For Au (fcc), the shear modulus should reach 1 GPa, within 5 GPa. The task is to find the share of Au replaced by Co at which this happens. Each run is a PET-OMat-S calculation in UPET. The set of possible settings is 0, 25, 50, 75 and 100 %, and no others can be run.

A first run is made at 50 %. It gives 48 GPa. This is too high. One result is not enough to tell which way to change the setting. I therefore tried 25 %, which gives 20 GPa.

A linear estimate from the last two runs puts the target near 8 %. The closest setting I can use is 0 %. The result there is 3 GPa. This value is close enough to 1 GPa. No further runs are needed.